The task is to find, among 11 crystals of three elements, one whose minimum direct gap is 1.27 eV to within 0.10 eV. Each candidate is calculated in turn with HSE06 in VASP. The structures used here had already been relaxed with another method, r2SCAN. Here are the candidates together with their known mean atomic mass.

```json
[
  {"candidate": "HfSnS4", "structure": "I-4", "mean atomic mass (u)": 70.91},
  {"candidate": "BaTiO3", "structure": "Amm2", "mean atomic mass (u)": 46.64},
  {"candidate": "AlGa2N3", "structure": "R3", "mean atomic mass (u)": 34.74},
  {"candidate": "Zn3CdSe4", "structure": "Pmm2", "mean atomic mass (u)": 78.05},
  {"candidate": "B4SbP3", "structure": "Amm2", "mean atomic mass (u)": 32.24},
  {"candidate": "Al3Ga2Sb5", "structure": "R3m", "mean atomic mass (u)": 82.92},
  {"candidate": "Ga3Sb2As", "structure": "Imm2", "mean atomic mass (u)": 87.94},
  {"candidate": "MgSb2O6", "structure": "P4_2/mnm", "mean atomic mass (u)": 40.42},
  {"candidate": "InAlSb2", "structure": "R3m", "mean atomic mass (u)": 96.33},
  {"candidate": "ZrHf3Se8", "structure": "P2/m", "mean atomic mass (u)": 104.87},
  {"candidate": "ZnHgSe2", "structure": "Cm", "mean atomic mass (u)": 105.98}
]
```

Earlier results for crystals of three elements suggest a trend: a higher mean atomic mass usually comes with a smaller minimum direct gap. The choice of candidates follows this trend.

We begin with AlGa2N3, which gives 3.93 eV. The result is above the target, so the next candidate should have a higher mean atomic mass. We take InAlSb2, whose mean atomic mass is 96.33 u, and get 1.07 eV. The linear estimate gives a mean atomic mass of about 92.02 u. The nearest candidate left is Ga3Sb2As, whose mean atomic mass is 87.94 u, and its result is 0.76 eV. Here the rule of thumb fails: Ga3Sb2As takes us further from the target. The mean atomic mass alone does not decide the result, but we continue. To bring the result up, we pick a crystal with a lower mean atomic mass, namely Zn3CdSe4 at 78.05 u. The calculation gives 2.10 eV. A straight line through the last two results puts the target at a mean atomic mass of about 84.18 u. Of the candidates left, Al3Ga2Sb5 comes nearest, with 82.92 u, and it gives 1.30 eV. That is within the tolerance, so this crystal is the one we wanted.